# Searching crystals that contain platinum for a target maximum zone-centre phonon frequency without LO shift

Goal: a maximum zone-centre phonon frequency without LO shift of 353 cm⁻¹ ± 10 cm⁻¹ among 11 crystals that contain platinum. Candidates are calculated one by one (PET-OMat-S, UPET 0.3.1).

From earlier calculations, the candidates have the following mean nearest-neighbour distances.

| candidate | mean nearest-neighbour distance (Å) |
|---|---|
| Fe5Ni3Pt2 (P2/m) | 2.5201 |
| Pt5B4 (P6_3/mmc) | 2.1677 |
| Li2Mg4NiPt (R-3m) | 2.7429 |
| LiTiFePt (F-43m) | 2.5863 |
| CoPtB2 (I-4m2) | 2.0050 |
| Al3Pt5 (Cmmm) | 2.6226 |
| Au5Pt3 (P4mm) | 2.8493 |
| NiPt2 (fluorite) | 2.4902 |
| Pt4SiGe (C2/m) | 2.4771 |
| CoPt3SiGe3 (Pm) | 2.4341 |
| Al3Pt3BC (Amm2) | 2.1615 |

Earlier results for crystals that contain platinum show that those with a larger mean nearest-neighbour distance mostly have a lower maximum zone-centre phonon frequency without LO shift. This guides the choice.

1. CoPt3SiGe3 comes first and yields 373 cm⁻¹.
2. Too high. Next is Pt4SiGe, whose mean nearest-neighbour distance is larger (2.4771 Å). Result: 355 cm⁻¹.

This crystal is therefore the answer, found after two runs.